9 crystals with the rock-salt structure. Looking for a mean nearest-neighbour distance of 2.7927 Å (within 0.0400 Å). One calculation per candidate, LDA in CP2K.

Mean atomic mass for all candidates, known beforehand:

```
candidate  mean atomic mass (u)
InN                       64.41
TlBr                     142.14
AlN                       20.49
AgBr                      93.89
InSe                      96.90
BN                        12.41
MnSe                      66.95
GaN                       41.87
LaS                       85.48
```

We pick using a trend seen before in crystals with the rock-salt structure. Those with a higher mean atomic mass mostly have a larger mean nearest-neighbour distance. The trend is not assumed beyond crystals with the rock-salt structure. First calculation, InN: 2.3146 Å. Too low a result points to a higher mean atomic mass, and InSe, at 96.90 u, is calculated next, yielding 2.8814 Å. Linear estimate: mean atomic mass near 91.82 u. Nearest remaining candidate is AgBr, at 93.89 u. Got 2.8119 Å. This crystal is the one we wanted. Search done after three runs.